For Pt4Si3Ge (Pm), the biaxial strain in the (100) plane is varied until the density is within 0.03 g/cm³ of 12.21 g/cm³. All runs use PBE in VASP. No runs are provided outside the set -2.4, -1.2, 0, +1.2 and +2.4 %.

A first calculation at -2.4 % gives 12.59 g/cm³. 0 % is chosen next. The value so far is too high, and stretching a crystal usually lowers its density. The run with 0 % gives 12.35 g/cm³.

Fitting a straight line to the last two results puts the target near +1.4 %. The run at +1.2 %, the closest available setting, gives 12.20 g/cm³. With 12.20 g/cm³ at +1.2 %, the target of 12.21 g/cm³ is met after three runs.